Question: which of 12 films with (11-20) faces that contain phosphorus reaches an electron affinity of 3.7 eV, within 0.1 eV? Candidates are taken one by one and calculated with PBEsol in SIESTA. Earlier calculations give the following values of mean nearest-neighbour distance for the candidates.

| candidate | crystal structure | film | mean nearest-neighbour distance (Å) |
|---|---|---|---|
| CaIn2P2(11-20) | P6_3/mmc | 4.0 Å | 2.564 |
| GaInP2(11-20) | P3m1 | 8.0 Å | 2.398 |
| ZnSiAsP(11-20) | – | 8 Å, As at the surface | 2.321 |
| ZnCdPF(11-20) | P-6m2 | 6.1 Å | 2.294 |
| In2SbP(11-20) | R3m | 6.7 Å | 2.629 |
| Cs2TiPCl(11-20) | P-6m2 | 4.3 Å | 2.927 |
| Zn2Si2BiAsP2(11-20) | – | 8 Å, Bi at the surface | 2.370 |
| Zn2Si2SbAsP2(11-20) | – | 8 Å, Sb at the surface | 2.346 |
| TlSbPBr(11-20) | R3m | 4.0 Å | 2.742 |
| RbBa2PCl2(11-20) | P-6m2 | 8.9 Å | 3.054 |
| Zn2PI(11-20) | P3m1 | 6.0 Å | 2.381 |
| Ga2PN(11-20) | R3m | 3.5 Å | 1.978 |

Among films with (11-20) faces that contain phosphorus, a larger mean nearest-neighbour distance has mostly gone with a smaller electron affinity in earlier results. The search uses this to pick candidates. The first candidate is Zn2Si2SbAsP2(11-20), with an electron affinity of 4.6 eV. Since the value lies above the target, we take CaIn2P2(11-20), whose mean nearest-neighbour distance is larger at 2.564 Å. Its result is 3.3 eV. From the last two results, a straight line meets the target at a mean nearest-neighbour distance of roughly 2.497 Å. Among those left, GaInP2(11-20) is nearest with 2.398 Å, and its result is 3.7 eV. Since this lies within the tolerance, the search ends with this crystal.